At which biaxial strain in the (0001) plane does the in-plane stress of CaHgSO (P6_3mc) reach 1.704 GPa, within 0.200 GPa? Calculations with LDA in CP2K answer this. Values are available at -1.6, -0.8, +0.8 and +1.6 %. Other settings have no entries.

Run 1 is at -1.6 %. The result is -1.966 GPa. Because more stretching needs more tensile stress, a value that is too low calls for a move to -0.8 %. The run with -0.8 % gives -0.970 GPa. A straight line through the last two runs reaches the target at about +1.35 %. The nearest available setting is +1.6 %. It gives 1.794 GPa. This is close enough to 1.704 GPa. The search is complete.